A wanted formation energy sought among crystals that contain molybdenum

A formation energy of -0.274 eV/atom, to within 0.040 eV/atom, is the aim of a search among 10 crystals that contain molybdenum. Candidates are calculated one at a time with LDA in SIESTA. Earlier calculations give the following values of the mean nearest-neighbour distance for the candidates.

| candidate | mean nearest-neighbour distance (Å) |
|---|---|
| Al5Mo (R-3c) | 2.69 |
| TiMoCN (Cm) | 2.02 |
| Pt3Mo (I4/mmm) | 2.72 |
| VMoS4 (Pmmn) | 2.34 |
| Re2MoO9 (I4/mmm) | 1.86 |
| Mo3SnTe7Se (P3m1) | 2.79 |
| WMo3S8 (Pm) | 2.40 |
| WMo (CsCl type) | 2.71 |
| MoSnS4 (Cm) | 2.43 |
| W2Mo2Se7S (Pm) | 2.49 |

It is known from earlier results for crystals that contain molybdenum that the formation energy is mostly higher when the mean nearest-neighbour distance is larger. The search is directed accordingly.

1. As the first candidate, TiMoCN is calculated, and its formation energy comes out as -0.884 eV/atom.
2. Too low a value is obtained, so the search moves to a larger mean nearest-neighbour distance. For WMo3S8, with 2.40 Å, the result is -0.957 eV/atom.
3. With WMo3S8, the search moves away from the target despite the rule of thumb, indicating that the mean nearest-neighbour distance is not all that counts. Further candidates are considered. As the value is too low, Pt3Mo is calculated next, its mean nearest-neighbour distance being larger at 2.72 Å. The result is -0.311 eV/atom.

The target is met by this crystal, so no further candidates are examined.